Tuning of VMoGe4 (Cmme) toward a target formation energy by means of the share of Ge replaced by Si

The share of Ge replaced by Si at which the formation energy of VMoGe4 (Cmme) reaches −0.29 eV/atom, within 0.03 eV/atom, is determined from calculations with r2SCAN in the unnamed plane-wave code. The set of settings for which runs are possible is limited to 0, 25, 50, 87.5 and 100 %.

The first calculation, at 50 %, gives −0.23 eV/atom. With the value too high and the direction of change not yet known, a second setting, 0 %, is tried. This gives −0.09 eV/atom. The last two runs define a straight line that meets the target near 71 %. The closest setting that can be used is 87.5 %, which gives −0.38 eV/atom. No setting was found within the tolerance. The target, −0.29 eV/atom, falls between the values for the neighbouring settings 50 % and 87.5 %, of which 50 % comes closest with −0.23 eV/atom. A straight line between them gives the target at approximately 65 %.

In the following table, every run described above is reported in the order of execution.

```
share replaced (%)  formation energy (eV/atom)
50                                       −0.23
0                                        −0.09
87.5                                     −0.38
```